Finding the biaxial strain in the (0001) plane that gives YAlO3 (R-3c) a set band gap

Find, with PBE in VASP 6.6.1, the biaxial strain in the (0001) plane that gives YAlO3 (R-3c) a band gap of 5.13 eV within 0.03 eV. The search is restricted to the settings -1.5, 0, +1.5 and +3 %.

At 0 %: 5.04 eV.

This is too low. To find the direction, a second run at -1.5 % gives 5.14 eV.

The target of 5.13 eV is met within the tolerance, and the search stops here.